Selection by band gap from crystals of space group P6_3mc

Which of 11 crystals of space group P6_3mc has a band gap of 0.57 eV, within 0.05 eV? Band gap is calculated for one candidate at a time with PBE in FLEUR MaX-R8.1. Structure relaxation was carried out with PBEsol prior to the calculations reported here. The following table lists the known mean atomic mass of each candidate.

| candidate | mean atomic mass (u) |
|---|---|
| Al2InN3 | 35.13 |
| LiCoO2 | 24.47 |
| WN | 98.92 |
| CaGe2 | 61.78 |
| TaGaC2 | 68.67 |
| HfC | 95.25 |
| NbInC2 | 57.94 |
| TlAuGe | 157.99 |
| LiTlGe | 94.65 |
| BeHgS2 | 68.43 |
| ZnS | 48.72 |

The choice of the next candidate follows a trend seen in earlier results for crystals of space group P6_3mc: a higher mean atomic mass mostly comes with a smaller band gap.

Candidate 1: BeHgS2, result 0.84 eV.

This is too high, so a crystal with a higher mean atomic mass is next: LiTlGe, with 94.65 u. It gives 0.00 eV.

Fitting a straight line to the last two points gives a mean atomic mass of about 76.86 u. TaGaC2, at 68.67 u, is the nearest match left. It yields 0.60 eV.

This crystal fits the search, which ends after three runs.